# Locating the wanted change in volume per atom among sulfur-doped crystals

The search covers 16 sulfur-doped crystals and looks for a change in volume per atom of 4.073 % within 0.200 %. Each candidate is calculated in turn with PET-OMat-S in UPET. The distance to the site's neighbours of every candidate is known from earlier calculations and is listed below.

```
candidate,crystal structure,defect,mean distance to neighbours (Å)
Al5GaP6,Pm,"S-doped, cell of 24 atoms",2.454
Ca2TeSe,P4/mmm,"S-doped, cell of 32 atoms",3.016
Ba3SiO5,I4/mcm,"S-doped, cell of 36 atoms",2.123
ScNbB4,Pmmm,"S-doped, cell of 24 atoms",1.994
SiGe,R-3m,"S-doped, cell of 28 atoms",2.517
TaNb5As3P3,C2,"S-doped, cell of 36 atoms",2.578
Hf4C3N,Cmmm,"S-doped, cell of 32 atoms",2.471
Au2PbP2,Cmcm,"S-doped, cell of 30 atoms",2.398
Hf2TiCN2,P3m1,"S-doped, cell of 24 atoms",2.419
SiGe5N8,I-4,"S-doped, cell of 28 atoms",2.219
CdP2,I4_122,"S-doped, cell of 24 atoms",2.176
B3PN2,Cm,"S-doped, cell of 36 atoms",1.913
TiNbB4,P6/mmm,"S-doped, cell of 24 atoms",1.926
KCdSb,P4/nmm,"S-doped, cell of 24 atoms",2.926
BC2N,Pmm2,"S-doped, cell of 32 atoms",1.849
Sc2Nb2BC,Cm,"S-doped, cell of 24 atoms",2.455
```

Among sulfur-doped crystals, earlier results show that a larger distance to the site's neighbours mostly goes with a smaller change in volume per atom. This guides the choice of candidates. The search starts with S-doped Ca2TeSe, whose change in volume per atom comes out as -0.606 %. Too low. A candidate with a smaller distance to the site's neighbours is next, S-doped SiGe5N8 (2.219 Å), which gives 4.126 %. The crystal therefore meets the target 4.073 %, which completes the search.